At which biaxial strain in the (110) plane does the in-plane stress of SiSnC2 (P-4m2) come to 6.873 GPa, within 0.700 GPa? This was answered with MACE-MPA-0 calculations in MACE. Runs were possible only at -3, -1.5, +1.5 and +3 %.

The search started at -3 %, which gave -7.687 GPa. It is known that more stretching needs more tensile stress. Because the current value was too low, -1.5 % was chosen next. It gave -3.708 GPa.

A linear estimate from the last two runs put the target near +2.5 %. The run at +3 %, the closest setting available, gave 6.677 GPa. The result fell inside the tolerance, so no further runs were made. The search took three runs.